Which of 8 crystals that contain lead has a linear thermal expansion coefficient at 300 K of 15.0 ×10⁻⁶/K, within 0.4 ×10⁻⁶/K? The linear thermal expansion coefficient at 300 K is calculated for one candidate at a time, with PBEsol in Quantum ESPRESSO 7.5.

For each candidate, the shear modulus had already been calculated. These values are collected in the table below.

```
candidate   structure  shear modulus (GPa)
CaPbS2         P4/mmm                34.35
Pd3Pb      Cu3Au type                56.07
CaPbSe2        P4/mmm                29.92
Sr6SnPbO2       Fm-3m                38.51
SrPb3Te4        Pm-3m                23.04
LaPbS2         P4/mmm                24.69
CdPb3F8         Pm-3m                25.05
Na2LiPb         F-43m                 8.86
```

Earlier results for crystals that contain lead show that those with a higher shear modulus mostly have a smaller linear thermal expansion coefficient at 300 K. This was used to guide the choice of candidates.

1. Pd3Pb is calculated first. A linear thermal expansion coefficient at 300 K of 12.9 ×10⁻⁶/K is obtained.
2. Since the value is too low, a candidate with a lower shear modulus is chosen. CaPbS2 (34.35 GPa) gives 14.9 ×10⁻⁶/K.

The target 15.0 ×10⁻⁶/K is thereby met, so this crystal was taken as the one looked for.